We asked at which biaxial strain in the (001) plane the maximum atomic spin moment of MnAlO3 (P-1) reaches 3.550 μB, to within 0.004 μB, and answered this with PBE calculations in VASP. The setting can take only the values -2.4, -1.2, 0, +1.2 and +2.4 %, and no other values were available for the calculations.

At 0 %, the first calculation yields 3.529 μB.

Because the value is too low and one run gives no direction, we made a second run at -1.2 %. This yields 3.507 μB.

Fitting a straight line to the last two points gives an estimate of about +1.1 %. The next run is at the nearest available setting, +1.2 %, and gives 3.548 μB.

That result lies within the tolerance, so the search stops after three runs.